Crystals that contain nickel: screening by formation energy

This entry searches 13 crystals that contain nickel for a formation energy of -0.60 eV/atom within 0.03 eV/atom. Each candidate is calculated in turn with PBE in VASP 6.6.1. Known mean nearest-neighbour distance of the candidates, from earlier calculations:

\begin{tabular}{lrr}
\hline
candidate & structure & mean nearest-neighbour distance (Å) \\
\hline
Na2NiO2 & Immm & 2.08 \\
NiPb2 & Pnnm & 2.64 \\
CoNi6Pt & P4/mmm & 2.49 \\
Ti2TaNiSi4 & Pm & 2.42 \\
CoNiRu6Si4 & Pm & 2.41 \\
ZrNiSi4 & R-3m & 2.40 \\
Co2NiSi3 & P-3m1 & 2.40 \\
Al2NiCuRu & I4mm & 2.48 \\
TiNiIr2Si4 & Pm & 2.35 \\
Mn3Co3Ni4 & P4mm & 2.47 \\
Fe4Ni3 & R-3m & 2.51 \\
FeNi2B3 & C2/m & 1.96 \\
MnFeNi3PdPt2 & Amm2 & 2.59 \\
\hline
\end{tabular}

The candidates are crystals that contain nickel. Earlier results for crystals that contain nickel indicate that a larger mean nearest-neighbour distance mostly comes with a higher formation energy, and this guides which candidate is tried.

1. First candidate: CoNi6Pt, giving -0.03 eV/atom.
2. This is too high, so a crystal with a smaller mean nearest-neighbour distance is next: Na2NiO2, with 2.08 Å. It gives -1.20 eV/atom.
3. A straight line through the last two results puts the target at a mean nearest-neighbour distance of about 2.29 Å. TiNiIr2Si4 comes nearest among those left (2.35 Å) and gives -0.41 eV/atom.

The search did not find the wanted crystal. Its mean nearest-neighbour distance should fall between 2.08 Å and 2.35 Å, going by the rule followed and the results from three runs. No candidate left untried lies in that interval. The closest result was for TiNiIr2Si4, with -0.41 eV/atom.